Searching among crystals that contain zinc for a given minimum direct gap

We search 14 crystals that contain zinc for a minimum direct gap of 3.391 eV, within 0.100 eV, calculating one candidate at a time with SCAN in VASP. The crystal structures had been relaxed beforehand with a different method, PBE. What we know beforehand is the mean atomic mass of every candidate, listed here:

```
candidate	structure	mean atomic mass (u)
Zn2Cd3HgTe6	P3m1	119.51
MgZnGe2O6	R3	33.09
Mg6ZnCdSe8	C2/m	59.71
Zn6TeSe2S3	P3m1	64.50
Li2ZnSnS4	I-42m	40.78
ZnAs	Pbca	70.15
Mg6ZnO7	R-3m	23.09
Zn3SnO4	P3m1	47.36
La2ZnO4	Cmce	58.17
Zn2P2O7	C2/m	27.70
ZnPb2S3	I4/mmm	95.99
Zn2Cd3TeSe4	Cm	91.15
V2Zn2O7	C2/m	31.33
ZnPb3S4	R-3m	101.90
```

Within crystals that contain zinc, those with a higher mean atomic mass have in earlier results mostly shown a smaller minimum direct gap, so the mean atomic mass serves as a guide when choosing among the candidates.

1. Beginning with ZnAs, we find a minimum direct gap of 0.855 eV.
2. As this falls short, the next choice is Zn2P2O7, whose mean atomic mass of 27.70 u is lower, and its result is 4.675 eV.
3. On a straight line through the last two points, the target corresponds to a mean atomic mass of about 41.97 u. We therefore take Li2ZnSnS4, whose mean atomic mass of 40.78 u is the closest left, and obtain 2.109 eV.
4. Taking the last two results as points on a straight line places the target at a mean atomic mass near 34.25 u. With 33.09 u, MgZnGe2O6 is the nearest remaining candidate. It gives 3.356 eV.

This is the crystal we were looking for, so the search ends here after four runs.